# Which pressure gives BaHfInSi2 (Cmmm) the wanted volume per atom

PBE calculations in VASP are used to find the pressure that gives BaHfInSi2 (Cmmm) a volume per atom of 24.101 Å³. A result within 0.030 Å³ counts as a match. Only 0, 0.5, 1 and 1.5 GPa can be used as settings.

The search starts at 0 GPa. The result there is 24.521 Å³. A value that is too high calls for a change of setting. It is known that pressure lowers the volume per atom. This points to 0.5 GPa. With 0.5 GPa, the value is 24.301 Å³. By a straight line through the last two results, the target lies at about 0.95 GPa. 1 GPa is the nearest setting that can be used. It gives 24.093 Å³. This is within the tolerance of the target. The search ends.